For Sb4Te3Se3 (Pm), the task is to tune the strain along [100] under uniaxial stress until the band gap is 0.264 eV, within 0.002 eV. Each setting is calculated with PBE+D3 in Quantum ESPRESSO. Before these calculations, the structures had already been relaxed with PBE+D3(BJ). Only the settings -3, -2, -1 and 0 % are available for runs.

At -3 %, the starting point, the result is 0.177 eV. The first run already used the setting at the end of the range, and its value came out too low. Only settings on one side remain, so the next run used -1 %, which gave 0.263 eV. That meets the target of 0.264 eV within the tolerance, which ends the search after two runs.